**Finding the shear strain between [0001] and [1-100] that gives KNaNb2O6 (R3m) a desired band gap**

To find out which shear strain between [0001] and [1-100] gives KNaNb2O6 (R3m) a band gap of 3.54 eV, within 0.02 eV, we carry out a series of HSE03 calculations in VASP. The crystal structures had been relaxed beforehand with PBE. Calculations are available only at the following settings: 0, +1.2, +2.4 and +3.6 %.

The search opens with a run at 0 %, which gives 3.65 eV. Starting at the limit of the range, the first run gave too high a value. The remaining settings all lie on one side of it. Of these, +2.4 % comes next. Its run gives 3.41 eV.

From a linear estimate based on the last two runs, the target should be reached near +1.1 %. The closest setting we can use is +1.2 %, and it yields 3.53 eV. The result at +1.2 %, 3.53 eV, is close enough to 3.54 eV, so we stop here after three runs.